Which of 11 films with (100) faces comes to an electron affinity of 2.41 eV, give or take 0.05 eV? To find out, RPBE calculations in VASP 6.6.1 are run for one candidate at a time. Before these calculations, each structure was relaxed with PBE.

Values of the band gap from earlier calculations are available for all candidates and are shown below.

| candidate | crystal structure | film | band gap (eV) |
|---|---|---|---|
| AlIn2SbAs2(100) | Imm2 | 8.7 Å | 1.0 |
| Si3GeSn2(100) | Imm2 | 4.2 Å, H-capped | 1.4 |
| BaZnPF(100) | P4/nmm | 6.3 Å | 0.9 |
| Al2O3(100) | C2/m | 17.4 Å | 4.3 |
| LaCuSO(100) | P4/nmm | 4.0 Å | 1.4 |
| GaIn4As5(100) | Imm2 | 8.6 Å | 0.9 |
| Al2Ga3As5(100) | Imm2 | 8.1 Å | 1.2 |
| CuBiSeO(100) | P4/nmm | 7.9 Å | 0.5 |
| Si5Ge(100) | I-4m2 | 7.8 Å, H-capped | 1.3 |
| AlGa2As3(100) | Imm2 | 10.2 Å | 0.9 |
| SnO2(100) | P4_2/nmc | 10.8 Å | 0.4 |

Earlier results for films with (100) faces show that those with a larger band gap mostly have a smaller electron affinity, and this guides the choice of candidates. The calculation for CuBiSeO(100), the first candidate, yields an electron affinity of 3.60 eV. To bring the result down, a crystal with a larger band gap is needed, and Si3GeSn2(100), with a band gap of 1.4 eV, gives 3.43 eV. The value is too high, which points to a larger band gap. The next choice, Al2O3(100) at 4.3 eV, yields 2.42 eV. With this the result falls inside the tolerance, which identifies the crystal that was looked for.